### Mean nearest-neighbour distance search among crystals that contain chromium

Which of 10 crystals that contain chromium has a mean nearest-neighbour distance of 1.81 Å within 0.02 Å? Candidates calculated in turn with MACE-MPA-0 using MACE. Candidates with their known mean atomic mass:

```
candidate	mean atomic mass (u)
Hf4CrN5 (I4/m)	83.60
Zr4VCr2N7 (C2/m)	44.13
ZnCrFeCo (F-43m)	58.04
YCrO3 (Pnma)	37.78
CrFeCo2N4 (Cm)	35.22
Cr2AlB (P6_3/mmc)	35.45
CrAlMo (I4mm)	58.31
Hf3Cr2Al3 (P6_3/mcm)	90.05
Hf2Ti2CrN5 (Imm2)	57.47
CrMo2N3 (R-3c)	47.65
```

For crystals that contain chromium, earlier results give a trend: where the mean atomic mass is higher, the mean nearest-neighbour distance is mostly larger. The choice of candidates follows this.

1. Run 1, YCrO3: mean nearest-neighbour distance 2.07 Å.
2. Above target, so lower mean atomic mass next: CrFeCo2N4, mean atomic mass 35.22 u, gives 1.80 Å.

That meets the target of 1.81 Å, so this crystal is the one looked for. Stopped after two runs.